Target: a strain normal to the plane of 0.939 % for HfTi3N4 (C2/m), within 0.200 %. The setting varied is biaxial strain in the (100) plane, and the strain normal to the plane is calculated with PBE using CP2K. Runs are available only at -2.4, -1.2, +1.2 and +2.4 %.

First, at +1.2 %: −0.799 %. Current result: too low. It is known that a crystal that is stretched in a plane usually gets thinner across it. That points to −1.2 %, which gives 0.834 %. The result meets the target (0.939 %) within tolerance. Search complete.